Runs with G0W0@LDA in ABINIT are used to find a crystal with a band gap of 5.521 eV, within 0.300 eV. There are 15 crystals that contain fluorine to choose from, and they are calculated one at a time. These calculations start from structures relaxed with PBE.

For every candidate, the mean atomic mass is already known. It is given in the table below.

\begin{tabular}{lr}
\hline
candidate & mean atomic mass (u) \\
\hline
PbF2 (fluorite) & 82 \\
CsMgF3 (cubic perovskite) & 43 \\
CsF (rock salt) & 76 \\
LiF (rock salt) & 13 \\
CaF2 (fluorite) & 26 \\
BaLiF3 (cubic perovskite) & 40 \\
NaMgF3 (cubic perovskite) & 21 \\
CdF2 (fluorite) & 50 \\
RbMgF3 (cubic perovskite) & 33 \\
CdPbF4 (P4/mmm) & 66 \\
BaF2 (fluorite) & 58 \\
RbHgF3 (cubic perovskite) & 69 \\
SrF2 (fluorite) & 42 \\
LiCdF3 (cubic perovskite) & 35 \\
LiZnF3 (cubic perovskite) & 26 \\
\hline
\end{tabular}

For crystals that contain fluorine, earlier results link mean atomic mass and band gap. A higher value of one mostly comes with a lower value of the other. The choice of candidates follows this. A first calculation for NaMgF3 yields a band gap of 10.547 eV. This is above the target. The next crystal is CdF2, whose mean atomic mass of 50 u is higher. It gives 5.607 eV. The result matches the target of 5.521 eV within the tolerance. The search ends with this crystal.